Using PBEsol in ABINIT 10.8.3, runs at several settings of the strain along [001] under uniaxial stress are made until the volume per atom of ZrHf3O8 (P-42m) lies within 0.020 Å³ of 11.079 Å³. Calculations are available only at -2, -1, 0, +1 and +2 %.

At 0 %, the first run yields 10.894 Å³.
It is known that stretching a crystal usually gives it more volume. With the value so far too low, the search moves to +1 %, which yields 10.979 Å³.
A straight line through the two latest runs meets the target at roughly +2.2 %. The next run is therefore at +2 %, the nearest available setting, giving 11.065 Å³.
The target value 11.079 Å³ is reached within the tolerance, which ends the search.